## Finding a crystal with a given density of states near the Fermi level among films that contain cobalt

Among 11 films that contain cobalt, I searched for one whose density of states near the Fermi level is 0.91 states/eV per atom to within 0.03 states/eV per atom. Each candidate was calculated separately with PBE in GPAW. I start from the mean nearest-neighbour distance of the candidates, which earlier calculations have already determined. The values are listed below.

\begin{tabular}{lrrr}
\hline
candidate & crystal structure & film & mean nearest-neighbour distance (Å) \\
\hline
AlCo(110) & CsCl type & 12.1 Å & 2.44 \\
Fe2CoAg(110) & Pmmm & 8.6 Å & 2.47 \\
CoAuSi2(110) & Pmc2\_1 & 9.0 Å & 2.31 \\
Co5Ni2(001) & – & 12 Å, Ni at the surface & 2.46 \\
AlCo2Si2(0001) & P-3m1 & 13.9 Å & 2.32 \\
Fe3Co(010) & Cmmm & 6.0 Å & 2.44 \\
LaCo2Ge2(101) & I4/mmm & 11.4 Å & 2.43 \\
Al3Co2Ag2(010) & Cm & 7.1 Å & 2.45 \\
Co3Cu2Si4(111) & – & 9 Å, Cu at the surface & 2.28 \\
Co2Cu(110) & I4/mmm & 7.2 Å & 2.41 \\
FeCo4(001) & Immm & 18.9 Å & 2.45 \\
\hline
\end{tabular}

I guide the choice by a trend seen in earlier results for films that contain cobalt: those with a larger mean nearest-neighbour distance mostly have a higher density of states near the Fermi level.

I started with Co3Cu2Si4(111) and obtained 0.36 states/eV per atom.

Since the value falls short of the target, I took LaCo2Ge2(101), whose mean nearest-neighbour distance is larger at 2.43 Å. The result was 0.91 states/eV per atom.

That matches the target of 0.91 states/eV per atom within the tolerance, so this is the crystal I was after.